The thickness of a film with (10-10) faces that gives CdSe (wurtzite) a chosen band gap

The task is to find a thickness of a film with (10-10) faces for CdSe (wurtzite). At that thickness of a film with (10-10) faces, the band gap should be 0.912 eV, within 0.040 eV. Calculations with LDA in Quantum ESPRESSO answer this. The settings at which a calculation may be performed are restricted to 3.7, 7.4, 11.1 and 14.8 Å.

The first result is 1.208 eV. It comes from the run at 7.4 Å.

This is too high. One run does not show which way to go. So the second run is at 14.8 Å. It gives 0.905 eV.

This result is within the tolerance. In total the search used two runs.